The task here is to find, among 9 crystals that contain titanium, a crystal whose elastic constant C11 is 267 GPa within 10 GPa. Each candidate is calculated in turn with SevenNet-0 in SevenNet 0.13.0. For each candidate, the mean nearest-neighbour distance is already known from earlier calculations, and we list it below.

| candidate | mean nearest-neighbour distance (Å) |
|---|---|
| ZrHfTiN3 (P3m1) | 2.21 |
| Ti2TaSiC2 (P-6m2) | 2.23 |
| TiZn2Co (P4/mmm) | 2.54 |
| Ti3Co3SiGe2 (P-6) | 2.42 |
| TiNbCr2C2 (P4mm) | 1.95 |
| TiB2 (P6/mmm) | 1.96 |
| TiAl2Ag (I-4m2) | 2.76 |
| HfTiIn2Si2 (P-3m1) | 2.79 |
| SrLaTiAlO6 (F-43m) | 2.08 |

The search is guided by a trend seen in earlier results for crystals that contain titanium, namely that those with a larger mean nearest-neighbour distance mostly have a lower elastic constant C11. Starting with TiAl2Ag, we obtain an elastic constant C11 of 113 GPa. Since the value is too low, we choose Ti2TaSiC2, which has a smaller mean nearest-neighbour distance of 2.23 Å. The calculation yields 317 GPa. The linear estimate from the last two results is a mean nearest-neighbour distance of about 2.36 Å. Among the remaining crystals, Ti3Co3SiGe2, with 2.42 Å, is nearest, and its value is 215 GPa. The search ends here without a match. Taken together, the results so far and the rule that guided the search place the wanted crystal at a mean nearest-neighbour distance between 2.23 Å and 2.42 Å. However, none of the candidates still untried falls in that interval. The nearest result came from Ti2TaSiC2, with 317 GPa.